### Matching a target band gap within crystals that contain magnesium

Question: which of 9 crystals that contain magnesium reaches a band gap of 1.92 eV, within 0.10 eV? I answer it one calculation at a time, with LDA in GPAW 26.7.0.

From previous calculations, the candidates have the following formation energies:

```
candidate,structure,formation energy (eV/atom)
MgCdGe2P4,I-4,-0.21
Mg3SeS2,P3m1,-1.42
Mg3BiAs2P,P-6m2,-0.16
Mg5CdTe3S3,P3m1,-1.04
CsNaMgSe2,P-4m2,-0.83
MgBe3Ge4P8,C2,-0.26
MgO,wurtzite,-2.92
MgAl2InSi2,Pmn2_1,0.04
MgPbSeS,R3m,-0.95
```

For crystals that contain magnesium, I know from earlier results that the band gap is mostly smaller when the formation energy is higher. I pick candidates accordingly.

I start with MgPbSeS. Its band gap comes out at 0.55 eV. Below target. The next choice is MgO, with a lower formation energy of -2.92 eV/atom, giving 3.54 eV. That is above the target. Next is Mg3SeS2, with a higher formation energy of -1.42 eV/atom. Result: 2.66 eV. Too high. Moving to a higher formation energy, the next choice is Mg5CdTe3S3 (-1.04 eV/atom), which yields 0.72 eV. I made four runs in total and found nothing. Judging by those results and the search rule, the wanted formation energy lies between -1.42 eV/atom and -1.04 eV/atom. I have no untried candidate there. The closest I got was 2.66 eV, for Mg3SeS2.